The task: find, among 11 crystals with the wurtzite structure, a crystal whose minimum direct gap equals 2.39 eV to within 0.10 eV. rev-vdW-DF2 calculations in CP2K handle one candidate at a time. Earlier calculations supply the mean nearest-neighbour distance for all candidates. We list them in the table below.

| candidate | mean nearest-neighbour distance (Å) |
|---|---|
| SiGe | 2.4245 |
| CdS | 2.5631 |
| SiSn | 2.6313 |
| BP | 1.9637 |
| ZnTe | 2.6755 |
| AlP | 2.3789 |
| AlAs | 2.4772 |
| SnC | 2.2114 |
| ZnS | 2.3514 |
| CdTe | 2.8644 |
| LiCl | 2.3732 |

To choose candidates, we use a trend from earlier results: among crystals with the wurtzite structure, a larger mean nearest-neighbour distance mostly comes with a smaller minimum direct gap. A first calculation for LiCl yields 5.79 eV. Since the value is too high, we choose CdTe, with a larger mean nearest-neighbour distance of 2.8644 Å, and obtain 0.51 eV. Fitting a straight line to the last two results places the target at a mean nearest-neighbour distance of about 2.6895 Å. ZnTe, at 2.6755 Å, is the closest of those left, and its result is 0.95 eV. The value lies below the target, so the next candidate has a smaller mean nearest-neighbour distance: AlAs at 2.4772 Å, giving 1.73 eV. The result falls short of the target. Next comes AlP, whose mean nearest-neighbour distance is smaller at 2.3789 Å, and it yields 2.42 eV. That matches the target 2.39 eV within the tolerance, and the search stops at this crystal after five runs.